The aim is a crystal with a mean nearest-neighbour distance of 2.676 Å, within 0.020 Å, chosen from 9 crystals of two elements. Candidates are calculated one by one with PBEsol in Quantum ESPRESSO. Each candidate comes with a known mean atomic mass, given in this table.

| candidate | mean atomic mass (u) |
|---|---|
| TiAu4 (I4/m) | 167.1 |
| NiSi (P6_3/mmc) | 43.4 |
| RhRu (WC type) | 102.0 |
| Sc2N (I4_1/amd) | 34.6 |
| Hf2Ni (I4/mcm) | 138.6 |
| NbMo2 (Fmmm) | 94.9 |
| FeNi (R-3m) | 57.3 |
| RbN3 (P4/mmm) | 31.9 |
| Al2Cu (Cmmm) | 39.2 |

Earlier results for crystals of two elements show that those with a higher mean atomic mass mostly have a larger mean nearest-neighbour distance. I use this to guide my choice. To begin, I calculate TiAu4 and obtain a mean nearest-neighbour distance of 2.787 Å. Too high, then. I move to RhRu, whose mean atomic mass is lower at 102.0 u, and get 2.646 Å. Since the value lies below the target, I choose a crystal with a higher mean atomic mass. This is Hf2Ni (138.6 u), which gives 2.658 Å. This is close enough to the target of 2.676 Å, so I stop here with this crystal after three runs.